## Pressure required for a given density of TiSi5N8 (I-4)

Calculations with PET-MAD-S 1.6+D3(BJ) in UPET are used to find the pressure that brings the density of TiSi5N8 (I-4) to 3.665 g/cm³ within 0.007 g/cm³. Only the following settings can be evaluated: 0, 3, 6 and 9 GPa.

The starting point is 3 GPa. The result there is 3.618 g/cm³. At this stage the result is too low. It is known that pressure raises the density. The search therefore moves to 6 GPa, where the value is 3.662 g/cm³. This satisfies the tolerance, and the search is concluded.